The aim of this numerical experiment is to find the pressure at which the lattice parameter c of W2SeS3 (Cm) reaches 5.556 Å, within 0.004 Å, using GFN1-xTB calculations in tblite. Within the present set of calculations, the setting can take only the values 0, 1, 2, 3 and 4 GPa, and values in between are not accessible.

We begin at 4 GPa, where the calculation yields 5.497 Å. As the current result is too low and pressure usually shortens the lattice parameters, the search continues on the side this indicates, with 2 GPa. That run gives 5.530 Å.

A straight line through the last two runs reaches the target at about 0.4 GPa. The nearest available setting is 0 GPa, and there the calculation gives 5.568 Å. Drawing a straight line through the two most recent results, we estimate that the target is reached near 0.6 GPa. We therefore run at 1 GPa, the closest available setting, and obtain 5.548 Å. No available setting meets the tolerance. The target of 5.556 Å lies between the results for the neighbouring settings 0 GPa and 1 GPa, but neither comes close enough. The closer of the two is 1 GPa, with 5.548 Å, and a straight line between the two results reaches the target at about 0.6 GPa.